At what pressure does the density of GePb3S4 (P4/mmm) reach 7.028 g/cm³ within 0.020 g/cm³? Runs with r2SCAN in VASP 6.6.1 settle this. Calculations are available only at 0, 1, 2 and 3 GPa, so the answer must be chosen from these settings.

The first run, at 0 GPa, gives 6.826 g/cm³. It is known that pressure raises the density. The present value is too low, so the search moves to 2 GPa and obtains 7.039 g/cm³. This agrees with the target of 7.028 g/cm³ within the tolerance, so the search ends after two runs. Interpolating between the calculated settings, 7.028 g/cm³ itself corresponds to roughly 1.90 GPa.